This search covers 10 crystals of three elements. The aim is a Young's modulus of 101.8 GPa, within 2.0 GPa, calculated with PBEsol+D3(BJ) in VASP 6.6.1, one crystal after another. Below, the table gives each candidate with its mean nearest-neighbour distance from earlier calculations.

```
candidate,structure,mean nearest-neighbour distance (Å)
InCuSe2,P-4m2,2.4261
Ga4SbAs3,P-43m,2.4629
ZnCd3Te4,P-43m,2.6742
CuInS2,P-4m2,2.3121
Sr3BiN,Pm-3m,2.7658
Al4AsP3,P-43m,2.3652
In4SbAs3,P-43m,2.6433
Sr3BiP,Pm-3m,3.0416
Al4As3P,Amm2,2.3968
Sr3BiAs,Pm-3m,3.0938
```

Earlier results for crystals of three elements show that those with a larger mean nearest-neighbour distance mostly have a lower Young's modulus. This guides the choice of candidates.

1. Starting candidate Al4AsP3. Result: 113.3 GPa.
2. That is too high, so we move to a crystal with a larger mean nearest-neighbour distance: Ga4SbAs3, at 2.4629 Å. It gives 101.6 GPa.

This is the crystal we want, and the search ends.